# Which of the crystals of space group I4_1/amd has the mean nearest-neighbour distance I want?

Using SCAN in VASP, I searched 12 crystals of space group I4_1/amd for a mean nearest-neighbour distance of 1.9664 Å, within 0.0200 Å, one calculation at a time.

The mean atomic mass is already known for all candidates, as listed here:

```
candidate  mean atomic mass (u)
LiTlO2                     60.8
SiO2                       20.0
AgReS4                     70.4
GeO2                       34.9
SnO2                       50.2
NaReS4                     56.2
TlReS4                     86.5
LiInO2                     38.4
Si2Ge                      42.9
Si2Sn                      58.3
TiO2                       26.6
LiGaO2                     27.2
```

For crystals of space group I4_1/amd, earlier results show a clear tendency: a higher mean atomic mass mostly comes with a larger mean nearest-neighbour distance. I let this guide the choice.

The search opens with SnO2, whose mean nearest-neighbour distance turns out to be 2.0536 Å.

Since the value is too high, I chose Si2Ge, with a mean atomic mass of 42.9 u, which is lower. The result is 2.3664 Å.

Against the rule of thumb, the result for Si2Ge drifted away from the target. The mean atomic mass alone does not decide, and I went on. Since the value is too high, I chose SiO2, with a mean atomic mass of 20.0 u, which is lower. The result is 1.7578 Å.

By a straight line through the last two points, the target should lie at a mean atomic mass near 27.8 u. I chose LiGaO2 (27.2 u) and got 1.9678 Å.

With this, the search is over: this crystal is the one I was after.